Crystals of space group Pm-3m: search for a given longitudinal speed of sound

To find which of 9 crystals of space group Pm-3m reaches a longitudinal speed of sound of 4.8 km/s within 0.1 km/s, we ran MACE-MPA-0 calculations in MACE, one candidate at a time. The table below lists the mean nearest-neighbour distance of each candidate, taken from earlier calculations.

```
candidate  mean nearest-neighbour distance (Å)
LaNd3S4                                   2.89
Pb4Se3S                                   3.09
Y4Bi3Sb                                   3.16
Li4I3Br                                   2.97
Y3GaO                                     2.55
Eu3CdO4                                   2.51
AlFe3C                                    2.03
Ba3PN                                     2.92
Hf3NbO8                                   2.19
```

Among crystals of space group Pm-3m, a larger mean nearest-neighbour distance had mostly gone with a lower longitudinal speed of sound in earlier results, and we chose candidates accordingly. We started with Ba3PN, which gave 3.6 km/s. The value was below the target. We moved to a smaller mean nearest-neighbour distance and took Y3GaO (2.55 Å), which gave 5.0 km/s. The value was above the target. We moved to a larger mean nearest-neighbour distance and took LaNd3S4 (2.89 Å), which gave 4.7 km/s. This was the crystal we were looking for, so the search ended after three runs.